This search goes through 10 crystals that contain indium to find one with an effective hole mass of 2.227 mₑ, within 0.080 mₑ. The effective hole mass is calculated for one candidate at a time, using optB88-vdW in VASP 6.6.1. We relaxed the structures with r2SCAN first and then ran the calculations on them.

Earlier calculations give the band gap for each candidate:

```
candidate,band gap (eV)
ScAlIn2N4 (I-4m2),0.80
ScAl2InO6 (Cm),2.76
K2GaInS4 (I-4),2.16
Ga2InP3 (P3m1),0.84
Li2In2SeS3 (C2),1.96
Na2GaInS4 (I-4),2.23
AlIn2N3 (Immm),0.97
ScAl4GaIn2O12 (P1),2.46
AlIn3N4 (Pm),0.41
Li2GaInS4 (I-4),2.53
```

Among crystals that contain indium, a larger band gap has mostly gone together with a larger effective hole mass in earlier results, which helps guide the choice here.

1. The first candidate, ScAlIn2N4, gives 0.855 mₑ.
2. Too low, so the next candidate should have a larger band gap. We take AlIn2N3 (0.97 eV) and get 0.543 mₑ.
3. The result for AlIn2N3 moved away from the target, against the rule of thumb, so the band gap is not all that counts here. We carry on with the search. Since that falls short, we go for a larger band gap. Li2In2SeS3, with a band gap of 1.96 eV, gives 0.573 mₑ.
4. To bring the value up, we choose a crystal with a larger band gap, namely ScAl2InO6 (2.76 eV). The result is 2.176 mₑ.

So this crystal matches within the tolerance, and the search stops here.